# Screening of crystals of space group P2_1 for minimum optical phonon frequency

For 10 crystals of space group P2_1, the question is which one reaches a minimum optical phonon frequency of 20 cm⁻¹ within 3 cm⁻¹. One candidate after another is calculated with PET-OMat-S, using UPET. Each candidate's bulk modulus, from earlier calculations, appears in the table below.

<table>
<tr><th>candidate</th><th>bulk modulus (GPa)</th></tr>
<tr><td>FeMoGe2</td><td>146.70</td></tr>
<tr><td>CoPdSiGe</td><td>127.72</td></tr>
<tr><td>ZnTl2Cl4</td><td>8.36</td></tr>
<tr><td>Al2CoNi</td><td>153.58</td></tr>
<tr><td>Pd2Sb2PBr</td><td>81.35</td></tr>
<tr><td>Ru2SiGe</td><td>178.61</td></tr>
<tr><td>Al2CoRu</td><td>171.51</td></tr>
<tr><td>FePtSiGe</td><td>132.78</td></tr>
<tr><td>Pd2Sb2PCl</td><td>74.94</td></tr>
<tr><td>Pd2Sb2PI</td><td>78.15</td></tr>
</table>

Earlier results for crystals of space group P2_1 show that those with a higher bulk modulus mostly have a higher minimum optical phonon frequency, and this guides the choice.

Calculation begins with Al2CoRu, which gives 101 cm⁻¹. Too high a result leads to Pd2Sb2PCl, a candidate with a lower bulk modulus (74.94 GPa). The calculation gives 39 cm⁻¹. Because the last result is too high, ZnTl2Cl4 is chosen next for its lower bulk modulus, 8.36 GPa. It yields 18 cm⁻¹. With this value inside the tolerance, the search is complete after three runs.